The task: among 15 crystals of two elements, find one whose elastic constant C44 is 52 GPa, within 7 GPa. We run r2SCAN in the unnamed plane-wave code for one crystal at a time.

Earlier calculations give the mean nearest-neighbour distance of each candidate. Here they are.

| candidate | structure | mean nearest-neighbour distance (Å) |
|---|---|---|
| Mg2Sn | antifluorite | 2.93 |
| LaS | rock salt | 2.94 |
| VSi2 | I4/mmm | 2.55 |
| Nb2W3 | I4/mmm | 2.77 |
| LaAl | CsCl type | 3.30 |
| La2Sb | I4/mmm | 3.33 |
| TaN | P-62m | 2.08 |
| SiSn4 | R-3m | 2.70 |
| AlAg | R-3m | 2.79 |
| NbPb2 | P6_222 | 3.00 |
| Ag3Au | Cu3Au type | 2.90 |
| Re2W3 | R-3m | 2.69 |
| ZrO2 | P4_2/mnm | 2.10 |
| MgCu2 | P6/mmm | 2.53 |
| CaCu5 | P6/mmm | 2.55 |

We can lean on earlier results for crystals of two elements. In those, crystals with a larger mean nearest-neighbour distance mostly had a lower elastic constant C44. The choice follows this trend. Our first calculation is for Re2W3. It gives 164 GPa. The result is too high. We move to a larger mean nearest-neighbour distance and take LaAl (3.30 Å). It gives 53 GPa. It meets the target within the tolerance. We have found our crystal.